### Finding the biaxial strain in the (001) plane that gives NiAg2Sn (P4/nmm) a target density of states near the Fermi level

We search for the biaxial strain in the (001) plane that brings the density of states near the Fermi level of NiAg2Sn (P4/nmm) to 0.453 states/eV per atom ± 0.007 states/eV per atom. All runs use PBEsol in VASP 6.6.1. Calculations can be done at -4.5, -3, -1.5 and 0 % only.

At 0 %, the first run gives 0.441 states/eV per atom. The search started at an end of the range. That result is too low. The remaining settings all lie on one side. We run -3 % next and obtain 0.513 states/eV per atom. Next is -1.5 %, which lies between -3 % and 0 %, where the target is bracketed. It gives 0.475 states/eV per atom. -1.5 % and 0 % are neighbours, and the target of 0.453 states/eV per atom falls between their results. Neither is within the tolerance. No setting meets the target. The nearest result is 0.441 states/eV per atom, from 0 %. Linear interpolation puts the target at about -0.5 %.